## Screening crystals that contain magnesium for a chosen value of the band gap

Which of 13 crystals that contain magnesium has a band gap of 6.763 eV, to within 0.200 eV? We calculate the band gap with PBEsol in the unnamed code, one candidate at a time. Earlier calculations give the following values of formation energy for the candidates.

```
candidate	structure	formation energy (eV/atom)
Mg2ZnCdO4	P3m1	-1.921
MgF2	rutile	-3.536
Mg2AlGa3O8	Cm	-2.399
MgCd5O6	P31m	-1.285
Sr2MgCd3Bi2Sb2	Cm	-0.503
MgAlGaO4	Cm	-2.607
Mg2Al3GaO8	Cm	-2.779
MgGa2O4	R3m	-2.194
MgZnS2	R3m	-1.110
Mg2C3	C2/m	0.201
MgSO4	Cmcm	-2.018
Mg2Ge3	C2/m	-0.027
MgCdGe	half-Heusler	-0.110
```

For crystals that contain magnesium, previous results suggest that the band gap is mostly smaller where the formation energy is higher. The choice is guided by this. We start with Mg2C3, whose band gap comes out as 1.673 eV. To bring the value up, we pick MgAlGaO4, whose formation energy of −2.607 eV/atom is lower. This yields 3.133 eV. The value is below the target, so we turn to a crystal with a lower formation energy. For MgF2, at −3.536 eV/atom, the result is 6.891 eV. Since the result lies within the tolerance, this is the crystal sought and no further candidates need checking.